### Biaxial strain in the (0001) plane as a means of setting the volume per atom of HfS2 (CdI2 type)

At which biaxial strain in the (0001) plane does the volume per atom of HfS2 (CdI2 type) come to 22.12 Å³, within 0.04 Å³? This question is addressed by PBE+D3(BJ) calculations performed with GPAW. No settings other than 0, +0.8, +1.6 and +2.4 % were included in the calculations.

The search begins at 0 %, where the value is 21.56 Å³. The result to date is too low. It is established that stretching a crystal usually gives it more volume, so the search continues with +0.8 %, for which a value of 21.83 Å³ is obtained. A linear estimate from the two latest runs gives approximately +1.66 %. Running at the nearest available setting, +1.6 %, yields 22.11 Å³. This value meets the target within the tolerance, and no further calculations are required.